A wanted minimum direct gap among crystals that contain indium

The aim is to find, among 15 crystals that contain indium, one with a minimum direct gap of 2.947 eV, to within 0.100 eV. Candidates are calculated one after another with HSE06@PBE, using GPAW. The crystal structures were relaxed beforehand with PBE+D3(BJ), a different method from the one used for these values. The table below gives the known mean atomic mass of each candidate.

| candidate | structure | mean atomic mass (u) |
|---|---|---|
| InB5N6 | R32 | 21 |
| InSbI3Cl3 | P3 | 90 |
| Ga3InSe4 | Cm | 80 |
| Ga5In3TeSe7 | Cm | 86 |
| Al2GaInN4 | Pmm2 | 37 |
| In2PBr | R3m | 85 |
| In2PBr | Pmn2_1 | 85 |
| InBi2SbTe4S2 | Pm | 123 |
| InSbS3 | C2/m | 67 |
| Ga3In3Te2Se4 | Cm | 94 |
| GaInSeS | P-3m1 | 74 |
| InB7N8 | Cmm2 | 19 |
| AlInO3 | R3m | 38 |
| Al2InB3N6 | Amm2 | 24 |
| InSbS3 | R3m | 67 |

The choice is guided by a trend seen earlier for crystals that contain indium. Those with a higher mean atomic mass mostly show a smaller minimum direct gap. The search begins with InBi2SbTe4S2, whose minimum direct gap is 0.847 eV. Below the target. Next is InSbS3 (C2/m), with a mean atomic mass of 67 u, which is lower. The calculation gives 1.941 eV. Since the value lies below the target, we take AlInO3, whose mean atomic mass is lower at 38 u. Its result is 2.082 eV. That is below the target, so the next candidate has a lower mean atomic mass: InB7N8, at 19 u. It gives 4.105 eV. A straight line through the last two results puts the target at a mean atomic mass of about 30 u. Of the crystals left, Al2InB3N6 comes nearest, at 24 u, and gives 2.981 eV. So this crystal meets the target 2.947 eV, and no further candidates need to be checked.